Here we search for the thickness of a hydrogen-capped film with (11-20) faces that brings the band gap of Ge (P6_3/mmc) to 2.71 eV within 0.08 eV, using PBEsol in GPAW 26.7.0. The available settings are 4, 6, 8 and 10 Å, and no others can be used for a run.

Our first calculation is at 6 Å. It gives 1.90 eV. The value is below the target, but one run does not show the direction. So we try 8 Å, which gives 1.38 eV. Since the result moved away from the target, we try the other side at 4 Å, which gives 2.69 eV. Since this lies within the tolerance, we stop here.

The table below lists every run described above, in the order in which it was made.

```
thickness (Å)  band gap (eV)
6                       1.90
8                       1.38
4                       2.69
```